Calculations with PBEsol in the unnamed code determine at which biaxial strain in the (001) plane the density of GeO2 (rutile) reaches 6.059 g/cm³, to within 0.008 g/cm³. Only the settings -1, -0.5, 0, +0.5 and +1 % can be computed.

A first calculation at 0 % returns 6.145 g/cm³. So far the result is too high. Because stretching a crystal usually lowers its density, the search moves to +0.5 %. The result there is 6.102 g/cm³. A straight line through the two latest results meets the target near +1.00 %, so the next run uses +1 % and gives 6.060 g/cm³. This is within the tolerance, so the search ends.